Out of 10 crystals that contain oxygen, we want the one with a shear modulus of 15 GPa within 3 GPa. The shear modulus comes from PBEsol calculations in VASP, done candidate by candidate. For each candidate, the formation energy is known from earlier calculations and is given in the following table.

| candidate | formation energy (eV/atom) |
|---|---|
| ZrHfTiSiO8 (P2) | -3.1932 |
| Sr3SeO2 (P-3m1) | -2.4423 |
| KLiTa2O6 (R3) | -2.7224 |
| HfSnO4 (P-42_1m) | -2.6735 |
| Li2ZnGeO4 (C2/m) | -1.8701 |
| ZrHfN2O (I4mm) | -2.2854 |
| CdSnO2 (P4/mmm) | -0.9804 |
| Mg3Zn2O5 (R-3m) | -2.2475 |
| NaLi3O2 (Pn-3m) | -1.5967 |
| Na2LiN3O6 (Imm2) | -0.9627 |

For crystals that contain oxygen, earlier results show a shear modulus that is mostly lower where the formation energy is higher. We let this guide which candidate to try.

We begin with Na2LiN3O6 and obtain 8 GPa.

The result is below the target. We move to a lower formation energy and pick NaLi3O2 (-1.5967 eV/atom), which gives 15 GPa.

That is within the tolerance, so this is the crystal we were looking for.